Search among crystals of two elements for a chosen Young's modulus

This section describes a search among 13 crystals of two elements for a Young's modulus of 301.32 GPa, within a tolerance of 20.00 GPa. Each candidate was calculated in turn with rSCAN as implemented in VASP.

Earlier calculations give the volume per atom of every candidate. These values are collected in the table below.

```
candidate    structure  volume per atom (Å³)
SnC        zinc blende                16.059
InAs       zinc blende                28.516
SnO2            rutile                12.032
GaSb       zinc blende                28.864
BaS          rock salt                33.438
SiC        zinc blende                10.281
MgO          rock salt                 9.175
HfN          rock salt                11.444
GeO2            rutile                 9.394
ZrN          rock salt                12.023
Si2Ge         I4_1/amd                20.942
ZrC        zinc blende                16.422
VN           rock salt                 8.596
```

The choice is guided by earlier results for crystals of two elements: those with a larger volume per atom mostly have a lower Young's modulus.

Starting with GaSb, we obtain a Young's modulus of 88.55 GPa. The value lies below the target. A crystal with a smaller volume per atom is therefore next: SnC, whose volume per atom is 16.059 Å³. It gives 231.80 GPa. A straight line through the last two results puts the target at a volume per atom of about 9.845 Å³. Of the candidates left, SiC comes nearest (10.281 Å³), and it gives 474.56 GPa. Too high a value calls for a larger volume per atom. The next candidate is SnO2, at 12.032 Å³, and it gives 260.46 GPa. From the last two results, a straight line suggests a volume per atom of about 11.698 Å³. The nearest candidate still available is HfN, with 11.444 Å³, and its result is 433.02 GPa. This is above the target, so we turned to ZrN, whose volume per atom of 12.023 Å³ is larger. Its result is 402.18 GPa. Taken together, the results so far and the rule that guided the search place the wanted crystal at a volume per atom between 12.023 Å³ and 12.032 Å³. None of the candidates not yet computed falls within this interval, so the search ends here. The closest result was obtained for SnO2, at 260.46 GPa.